## A target band gap among crystals of space group C2

To find a crystal with a band gap of 2.82 eV, within 0.10 eV, among 8 crystals of space group C2, we calculate the band gap of the candidates one by one, with MGGAC in VASP. Before these calculations, the structures had been relaxed with a different method, r2SCAN.

The table below lists the known mean atomic mass of each candidate.

| candidate | mean atomic mass (u) |
|---|---|
| Al2Ag2SeS3 | 55.6 |
| Al2Au2SeS3 | 77.9 |
| Zn4SiGe3As8 | 69.2 |
| Zn4Si3GeAs8 | 63.6 |
| Zn2Si2Sb3As | 78.4 |
| Zn2Si2SbAs3 | 66.7 |
| Na2Al2SeS3 | 34.4 |
| KInP2S7 | 40.0 |

In earlier results for crystals of space group C2, the mean atomic mass and the band gap mostly move in opposite directions: a higher mean atomic mass tends to come with a smaller band gap. This informs which candidate we take.

1. The first candidate is Zn2Si2Sb3As, and its band gap comes out as 1.37 eV.
2. Too low. The next candidate, Zn4Si3GeAs8, has a lower mean atomic mass of 63.6 u and gives 0.00 eV.
3. Zn4Si3GeAs8 did not behave as the rule of thumb predicts, since its result moved away from the target. So the mean atomic mass is not everything, and we continue. We are below the target, so we move to a lower mean atomic mass and take Na2Al2SeS3 (34.4 u). The result is 4.83 eV.
4. We are above the target, so we move to a higher mean atomic mass and take Al2Ag2SeS3 (55.6 u). The result is 2.81 eV.

The search is complete after four runs, since this crystal meets the requirement.